Which of 12 films that contain cadmium has a surface energy of 0.296 J/m², within 0.030 J/m²? The surface energy is determined for one candidate at a time with the unnamed code using PBE.

The table below lists the mean nearest-neighbour distance of each candidate, taken from earlier calculations.

```
candidate           crystal structure    film  mean nearest-neighbour distance (Å)
CdF2(111)                    fluorite  12.7 Å                                2.374
ZnCd4Te5(100)                    Imm2   9.2 Å                                2.748
Zn2CdO3(100)                   Cmc2_1  10.2 Å                                1.982
CdTe(110)                 zinc blende   7.0 Å                                2.816
Cd2Hg2SeS3(11-20)                P3m1   8.5 Å                                2.529
Mg2Cd2TeSe3(11-20)               P3m1   8.8 Å                                2.606
ZnCdO2(110)                    P4/mmm   9.2 Å                                2.191
CdSb(001)                        Pbca   8.7 Å                                2.833
CdHg4TeSe4(010)                  Imm2   4.5 Å                                2.637
ScInCdO4(11-20)                   R3m   5.2 Å                                2.057
ZnCdHgTe3(010)                   Imm2  11.4 Å                                2.744
Na2CdPb(110)                    F-43m   5.3 Å                                3.108
```

Since earlier results for films that contain cadmium show that those with a larger mean nearest-neighbour distance mostly have a lower surface energy, the mean nearest-neighbour distance of each candidate offered a guide to where its surface energy would lie.

Beginning with CdSb(001), one obtains a surface energy of 0.226 J/m². Since the target is undershot, the next candidate is ZnCdHgTe3(010), whose mean nearest-neighbour distance is smaller at 2.744 Å, and it returns 0.178 J/m². The value for ZnCdHgTe3(010) departs from the target rather than approaching it, a reminder that the mean nearest-neighbour distance is not the only factor involved. Because the last value is too low, Mg2Cd2TeSe3(11-20) is chosen next for its smaller mean nearest-neighbour distance of 2.606 Å, yielding 0.259 J/m². A straight line through the last two results puts the target at a mean nearest-neighbour distance of about 2.543 Å. Of the remaining candidates, Cd2Hg2SeS3(11-20) comes nearest with 2.529 Å, and it gives 0.189 J/m². Against expectation, Cd2Hg2SeS3(11-20) takes the search further from the target, showing that the mean nearest-neighbour distance does not account for everything. As the result falls short of the target, the search turns to a crystal with a smaller mean nearest-neighbour distance, namely CdF2(111) (2.374 Å), and obtains 0.318 J/m². As this result meets the target within the tolerance, this crystal is the one being looked for, and the search was complete after five runs.